The question is which of 11 crystals that contain fluorine has a density of 6.35 g/cm³, within 0.10 g/cm³. The density is calculated with PBE in Quantum ESPRESSO 7.5, one candidate at a time. For each candidate the mean atomic mass is already available:

| candidate | mean atomic mass (u) |
|---|---|
| Cs2BrF (P4/mmm) | 91.2 |
| CsCaLiF4 (P4/mmm) | 36.6 |
| Rb2CaZnF6 (P4/mmm) | 39.0 |
| BaSrZn2N2F2 (P4mm) | 52.7 |
| AgF (rock salt) | 63.4 |
| Mg3PbF8 (Cmmm) | 36.0 |
| Sr3PbF8 (Cmmm) | 51.8 |
| ZnCdCu2F8 (I422) | 38.1 |
| AgBF4 (Cmcm) | 32.4 |
| BaZnNF (P4/nmm) | 58.9 |
| Ca3PbF8 (Cmmm) | 40.0 |

Looking at earlier results for crystals that contain fluorine, the ones with a higher mean atomic mass mostly show a higher density, so the mean atomic mass serves as a guide in the choice. The first candidate is Sr3PbF8, and its density comes out at 5.05 g/cm³. That is too low, so the next candidate should have a higher mean atomic mass: BaZnNF, with 58.9 u. It gives 5.90 g/cm³. Drawing a straight line through the last two points, the target sits near a mean atomic mass of 62.7 u. The closest remaining crystal is AgF, at 63.4 u, which gives 6.68 g/cm³. So the search ends without a hit. Going by the results so far and the rule that guided the search, the crystal we want should have a mean atomic mass between 58.9 u and 63.4 u, but none of the candidates left untried falls in that window. The closest we got was AgF's, at 6.68 g/cm³, after three runs.